**Tuning the mean nearest-neighbour distance of Ti3Bi4O12 (I4/mmm) through the pressure**

The aim of this part of the work was to locate the pressure for which the mean nearest-neighbour distance of Ti3Bi4O12 (I4/mmm) equals 2.0184 Å within a tolerance of 0.0010 Å. The calculations were carried out with PET-MAD-S 1.6 in UPET 0.3.1. Since runs are possible only at 0, 2.5, 5 and 7.5 GPa, the answer is restricted to these values.

An initial calculation at 0 GPa yields 2.0344 Å.

It is known that pressure usually brings the atoms closer together. As the current result was too high, this pointed to 5 GPa as the next setting, and the run there gave 2.0191 Å. This is close enough to the target of 2.0184 Å to fall within the tolerance, which ended the search.